This search varies the biaxial strain in the (001) plane for TiAlCo2 (P4/mmm). The target mean nearest-neighbour distance is 2.5198 Å, within 0.0010 Å. Each run is a calculation with PBE in VASP 6.6.1. Runs are possible only at -1, 0, +1 and +2 %.

First run at 0 %. Result: 2.5307 Å. Result so far: too high. From physics, stretching a crystal usually moves its atoms apart. The search therefore continues with -1 %, which gives 2.5202 Å. The target 2.5198 Å is met within the tolerance. The search ends here.